Using CP2K with revPBE+D3(BJ), the minimum direct gap is calculated for one candidate at a time, to find which of 12 crystals of two elements has a value of 1.45 eV, within 0.20 eV. For the relaxation of the crystal structures, PBEsol was used, a different method from the one behind these values. Each candidate's mean atomic mass is known in advance and appears in the table below.

```
candidate    structure  mean atomic mass (u)
ZnO        zinc blende                 40.69
SiC                R3m                 20.05
CdS           wurtzite                 72.23
Al2O3             R-3c                 20.39
MgO           wurtzite                 20.15
Si3N4           P6_3/m                 20.04
CdTe          wurtzite                120.00
Al2O3             C2/m                 20.39
In2O3             R-3c                 55.53
Ga2O3             C2/m                 37.49
AlP        zinc blende                 28.98
SiO2              Ima2                 20.03
```

For crystals of two elements, previous calculations suggest that a higher mean atomic mass usually goes together with a smaller value of the minimum direct gap. The search made use of this trend.

The first candidate is MgO, and its minimum direct gap comes out as 3.41 eV. Since the result is above the target, a crystal with a higher mean atomic mass is chosen next. This is In2O3, whose mean atomic mass is 55.53 u, and it gives 1.27 eV. This result is close enough to the target of 1.45 eV, so the search ends with this crystal after two runs.